# Screening of crystals that contain selenium for a chosen effective electron mass

Which of 8 crystals that contain selenium reaches an effective electron mass of 0.38 mₑ? A deviation of up to 0.01 mₑ is accepted. The candidates are calculated one after the other, using PBE+D3(BJ) in ABINIT. Known values of the minimum direct gap from earlier calculations are listed for all candidates.

| candidate | structure | minimum direct gap (eV) |
|---|---|---|
| TeSe5 | C2 | 0.39 |
| Ga4TeSe2S | P3m1 | 0.34 |
| Al4Se3S | P3m1 | 2.21 |
| MgSe | rock salt | 2.69 |
| SnSeS | P-3m1 | 1.14 |
| Ga4Te2SeS | Cm | 0.54 |
| In8Se5S3 | P3m1 | 0.45 |
| Ga2TeSe | P3m1 | 0.32 |

Guide for the search: earlier results for crystals that contain selenium. In these, the effective electron mass is mostly larger where the minimum direct gap is larger.

The first calculation is for TeSe5. The result is 0.08 mₑ.

Since the value is too low, Al4Se3S follows. Its minimum direct gap of 2.21 eV is larger. The calculation gives 0.68 mₑ.

The last two results define a straight line. It reaches the target near a minimum direct gap of 1.30 eV. SnSeS is the nearest candidate left, at 1.14 eV. It gives 0.32 mₑ.

Outcome: no crystal found. Range expected for the minimum direct gap: 1.14 eV to 2.21 eV. This range follows from the results so far and the search rule. No untried candidate lies within it. Closest result: 0.32 mₑ, obtained for SnSeS. Runs made in total: three runs.